# Crystals that contain hydrogen: a search by effective hole mass

I look among 11 crystals that contain hydrogen for one with an effective hole mass of 0.9 mₑ, within 0.1 mₑ. Each candidate is calculated separately with LDA in SIESTA 5.4.2. For each candidate, the band gap is known from earlier work, and I collect the values in the following table.

```
candidate          structure  band gap (eV)
LiHS                  Pmc2_1           3.01
CaLiH3      cubic perovskite           0.72
Li2PdH4               I4/mmm           0.91
Mg3PH3                 Pm-3m           2.11
RbH                rock salt           2.42
LiHO                  P4/nmm           4.18
AgHS                  Pmc2_1           1.17
Mg3AsH3                Pm-3m           1.80
BaLiH3      cubic perovskite           2.01
Na2CaH2Cl2            P4/mmm           2.21
Na4H3I                 Pm-3m           2.76
```

For crystals that contain hydrogen, a larger band gap has mostly gone with a larger effective hole mass in earlier results, and this guides my choice. I start with AgHS. The calculation gives 0.6 mₑ. Since the value is too low, I move to BaLiH3, whose band gap is larger at 2.01 eV. The result is 0.3 mₑ. Against the rule of thumb, BaLiH3 takes me further from the target. The band gap alone does not decide the result, and I go on. I need a higher value, so I go to a crystal with a larger band gap. For LiHS, with 3.01 eV, I get 0.9 mₑ. So this crystal is the one I wanted, and I stop here.